# What strain along [110] under uniaxial stress brings Ba2ScNbO6 (P4/mmm) to the wanted density

We look for the strain along [110] under uniaxial stress that brings the density of Ba2ScNbO6 (P4/mmm) to 5.727 g/cm³, allowing a deviation of 0.004 g/cm³. Each run uses PET-OMat-S in UPET. The available settings are 0, +1, +2 and +3 %, and no other values can be run.

We start at +2 %. The result is 5.756 g/cm³.

The value so far is too high. Since stretching a crystal usually lowers its density, the next setting to try is +3 %, which gives 5.726 g/cm³.

No more runs are needed, since this result is within the tolerance of the target.

The exact value of 5.727 g/cm³ would lie at about +2.97 %, by interpolation between the runs.